# The biaxial strain in the (100) plane at which AlB2N3 (I-4m2) reaches a target in-plane stress

The question was at which biaxial strain in the (100) plane the in-plane stress of AlB2N3 (I-4m2) comes to 3.383 GPa, within 0.800 GPa. We answered it with PBEsol calculations in VASP 6.6.1. The accessible settings are restricted to -1, -0.5, +0.5 and +1 %.

We started at -1 % and obtained -8.088 GPa. So far the result is too low. It is known that more stretching needs more tensile stress. The search therefore moves to -0.5 %. There the value is -3.976 GPa. A linear estimate from the last two runs places the target near +0.39 %. We used the nearest available setting, +0.5 %, and obtained 3.833 GPa. This meets the tolerance. In total, the search required three runs.